**Adjusting the share of Al replaced by La to obtain a chosen mean nearest-neighbour distance for AlCuO2 (R-3m)**

The question addressed by these PBEsol calculations in VASP 6.6.1 is at which share of Al replaced by La the mean nearest-neighbour distance of AlCuO2 (R-3m) equals 1.92 Å, within a tolerance of 0.01 Å. Runs can be performed at 0, 33.3, 66.7 and 100 %, and at no settings in between.

Starting from 100 %, the first result is 1.95 Å. The opening run sat at one end of the available settings, and the value it produced was too high. The remaining candidates all lie on one side, so 33.3 % comes next. Its result is 1.90 Å. From the last two runs, a linear estimate puts the target at about 60 %. The closest setting available is 66.7 %, and there the result is 1.92 Å. This meets the target of 1.92 Å within the tolerance, so the search stops after three runs.